The aim is to find which of 10 crystals of two elements has a transverse speed of sound of 2.98 km/s, within 0.05 km/s. The transverse speed of sound is calculated with PET-OMAD-S in UPET, one candidate at a time.

The following table gives the known mean atomic mass of every candidate.

```
candidate	structure	mean atomic mass (u)
PdSb	NiAs type	114.1
Zn3Ag5	Amm2	91.9
GaAs	wurtzite	72.3
Sb4C3	R-3m	74.7
Si5Sn3	P-43m	62.1
ScPd	CsCl type	75.7
TaNb	P4/mmm	136.9
BAs	wurtzite	42.9
ZnPt	P4/mmm	130.2
AlRh	NiAs type	64.9
```

Earlier results for crystals of two elements indicate that the mean atomic mass and the transverse speed of sound mostly move in opposite directions. Candidates with a higher mean atomic mass are therefore expected to have a lower transverse speed of sound.

The calculation for TaNb, the first candidate, gives 1.31 km/s. Because the last result is too low, the search moves to a crystal with a lower mean atomic mass, namely ScPd (75.7 u). The result is 2.25 km/s. This is too low, so the next candidate should have a lower mean atomic mass: Si5Sn3, with 62.1 u. It gives 2.74 km/s. The result lies below the target, so the search turns to BAs, whose mean atomic mass of 42.9 u is lower. Its calculated value is 4.50 km/s. The interval from 42.9 u to 62.1 u is where, according to the results and the guiding rule, the mean atomic mass of the wanted crystal should lie. None of the candidates not yet computed falls inside it, and the search therefore ended without a result. Its closest approach was Si5Sn3, at 2.74 km/s.